On the pressure required for a given lattice parameter c of SrZn2Sb2 (P-3m1)

At what pressure does the lattice parameter c of SrZn2Sb2 (P-3m1) reach 7.547 Å, to within 0.010 Å? This question is addressed here by calculations with PBEsol in GPAW 26.7.0. The set of settings at which calculations were possible is limited to 0, 1, 2 and 4 GPa.

The first calculation, at 2 GPa, gives 7.487 Å. Given that the present result is too low, and given that pressure usually shortens the lattice parameters, the appropriate next setting is 0 GPa. It gives 7.607 Å.

A straight line through the preceding two runs meets the target at approximately 1.0 GPa. Since 1 GPa is the nearest setting available, the calculation is made there, giving 7.544 Å. The result is therefore within the tolerance, and the search concludes.